We run GPAW with PBEsol at several values of the biaxial strain in the (001) plane until the in-plane stress of VMnPN (Cc) lies within 0.4 GPa of -3.9 GPa. We restrict the calculations to the settings -1.6, -0.8, +0.8 and +1.6 %, since the setup admits no others.

We start at -0.8 % and obtain -2.0 GPa. So far the value is too high. We know that more stretching needs more tensile stress. The next run therefore uses -1.6 % and returns -3.9 GPa. With this result inside the tolerance around the target of -3.9 GPa, the search concludes after two runs.